### Shear strain between [001] and [110] needed for a chosen mean nearest-neighbour distance in Na3SbS4 (I-43m)

Goal: find the shear strain between [001] and [110] that gives Na3SbS4 (I-43m) a mean nearest-neighbour distance of 2.5661 Å, to within 0.0009 Å. Each run is a PBEsol calculation in VASP. Calculations exist for 0, +2.25, +4.5 and +6.75 % and for no other settings.

The first run, at +4.5 %, gives 2.5510 Å. This is too low. One run does not show which way to go, so we try +2.25 %. It gives 2.5569 Å.

The linear estimate is about -1.3 %. We use 0 %, the nearest setting, and obtain 2.5661 Å. The result meets the tolerance. We stop here.